### A target elastic constant C13 among crystals that contain cadmium

Among 14 crystals that contain cadmium, we search for one whose elastic constant C13 is 78.1 GPa within 2.0 GPa. The candidates are calculated one by one with PET-OMat-S, using UPET 0.3.1.

We start from results that are already available. Earlier calculations give the following values of volume per atom for the candidates.

<table>
<tr><th>candidate</th><th>volume per atom (Å³)</th></tr>
<tr><td>Zn2CdHgS4 (P3m1)</td><td>23.292</td></tr>
<tr><td>LaCd2Ge2 (P-3m1)</td><td>25.393</td></tr>
<tr><td>Cd2Hg6Se3S5 (P3m1)</td><td>28.177</td></tr>
<tr><td>Zn3CdSe4 (P-4m2)</td><td>25.092</td></tr>
<tr><td>CdGeN2 (P3m1)</td><td>14.026</td></tr>
<tr><td>ZnCd2HgS4 (P3m1)</td><td>24.851</td></tr>
<tr><td>Cd7HgSe8 (P3m1)</td><td>30.017</td></tr>
<tr><td>CdSnTeSe (P3m1)</td><td>35.485</td></tr>
<tr><td>Sc3Ta3Cd2 (P-4m2)</td><td>20.242</td></tr>
<tr><td>Cd2BiCl (R-3m)</td><td>29.423</td></tr>
<tr><td>MgCd5SeS5 (P31m)</td><td>26.233</td></tr>
<tr><td>ZnCd3Te2Se2 (P3m1)</td><td>31.379</td></tr>
<tr><td>Mn2CdHgS4 (P3m1)</td><td>24.381</td></tr>
<tr><td>Cd2Ni6HgPb3 (P-6m2)</td><td>18.178</td></tr>
</table>

In crystals that contain cadmium, as earlier results show, the elastic constant C13 mostly decreases as the volume per atom becomes larger. This served as our guide in the search.

Our first candidate, CdSnTeSe, gives an elastic constant C13 of 13.4 GPa. Since the value is too low, the next choice is Cd2Ni6HgPb3, with a smaller volume per atom of 18.178 Å³. Its result is 55.9 GPa. The last result falls short, so we go to CdGeN2, where the volume per atom is smaller (14.026 Å³). The calculation gives 77.5 GPa. This is within the tolerance of the target value, so this crystal is the one we wanted and no further candidates need to be checked.